The question is at which pressure the lattice parameter c of Ba2CuI2Cl4 (I4/mmm) reaches 10.91 Å, within 0.02 Å. This is answered by calculations with PBE in the unnamed code. Only a fixed set of settings can be used for the runs, namely 0, 1, 2, 3 and 4 GPa.

At 3 GPa, a value of 10.68 Å is obtained. The value so far is too low. Since pressure usually shortens the lattice parameters, the next run uses 1 GPa, which gives 10.83 Å. The linear estimate based on the last two points is about -0.1 GPa. Since 0 GPa is the nearest setting that can be used, it was run next and yields 10.92 Å. The result is close enough to the target of 10.91 Å, and three runs were needed in total.

For reference, the complete set of runs is given below, in the order in which they were performed.

| pressure (GPa) | c (Å) |
|---|---|
| 3 | 10.68 |
| 1 | 10.83 |
| 0 | 10.92 |